The question is which of 8 crystals that contain magnesium has an effective electron mass of 0.067 mₑ, within 0.010 mₑ. I calculated the effective electron mass with SCAN in GPAW, one candidate at a time. The structures themselves come from an earlier relaxation with PBE, not with the method used here.

For each candidate, the band gap is already available from earlier calculations:

| candidate | structure | band gap (eV) |
|---|---|---|
| SrMg2P2 | P-3m1 | 1.85 |
| SrMg2As2 | P-3m1 | 1.75 |
| MgHg3S4 | Amm2 | 0.41 |
| Mg2GeSnO6 | R3 | 2.83 |
| SrMg2Bi2 | P-3m1 | 0.67 |
| MgGeN2 | P3m1 | 0.35 |
| MgZn2CdSe4 | P-42m | 1.69 |
| SrMg2Sb2 | P-3m1 | 1.33 |

The earlier results for crystals that contain magnesium point to a trend: a larger band gap mostly goes along with a larger effective electron mass. That's what guides the choice here.

1. I started with MgZn2CdSe4, which gives 0.135 mₑ.
2. That's above the target. Next is SrMg2Sb2, whose band gap is smaller at 1.33 eV, and it gives 0.312 mₑ.
3. SrMg2Sb2 went in the opposite direction to what the band gap suggested, so the band gap is only a rough guide. Since the result is above the target, I picked a crystal with a smaller band gap, MgHg3S4 with 0.41 eV, and got 0.060 mₑ.

This one meets the target of 0.067 mₑ, so the search ends here after three runs.